The task is to find the pressure at which NbRuO4 (Cmmm) has a net spin moment per atom of 0.054 μB, to within 0.008 μB, using calculations with PBE in Quantum ESPRESSO. The calculations in this exercise can only be run at the following settings: 0, 5, 10 and 15 GPa.

A first run at 15 GPa gives a value of 0.036 μB. Run one took an extreme setting and fell short. Settings on one side are all that is left. Trying 5 GPa gives 0.103 μB.

Fitting a straight line through the last two runs, we expect the target at about 12.3 GPa, so the next run is at 10 GPa, the nearest possible setting. It gives 0.074 μB. No available setting meets the target of 0.054 μB. It lies between the results for the neighbouring settings 10 GPa and 15 GPa, yet both miss it by more than the tolerance allows. Of these, 15 GPa comes closest with 0.036 μB, while linear interpolation between them places the target at roughly 12.6 GPa.

The table below lists every run described above, in the order in which it was carried out.

```
pressure (GPa)  net moment per atom (μB)
15                                 0.036
5                                  0.103
10                                 0.074
```